### Search over strain along [001] under uniaxial stress for a set mean nearest-neighbour distance in Sr2PtS2O2 (Imm2)

Calculations with MACE-MPA-0, run in MACE, are used to find the strain along [001] under uniaxial stress at which Sr2PtS2O2 (Imm2) has a mean nearest-neighbour distance of 2.2852 Å to within 0.0006 Å. The available settings are limited to -1, -0.5, 0, +0.5 and +1 %.

A first run at -0.5 % yields 2.2824 Å. With the result too low and given that stretching a crystal usually moves its atoms apart, the search moves to 0 %: 2.2854 Å. That meets the target of 2.2852 Å within the tolerance, and the search stops after two runs. Between the runs, exactly 2.2852 Å corresponds to about -0.033 % by interpolation.